# Change in volume per atom of MoC (WC type) as a function of pressure

Calculations with CHGNet 0.3.0 in the chgnet package are used to find the pressure at which MoC (WC type) has a change in volume per atom of -3.569 %, within 0.200 %. Runs are restricted to 5, 10, 15 and 20 GPa.

The first run, at 5 GPa, gives -0.985 %.

15 GPa was chosen next and gave -3.613 %. It was selected because the first run, made at an extreme setting, gave a value that was too high, which leaves only the settings on one side. This is within the tolerance, and the search ends after two runs.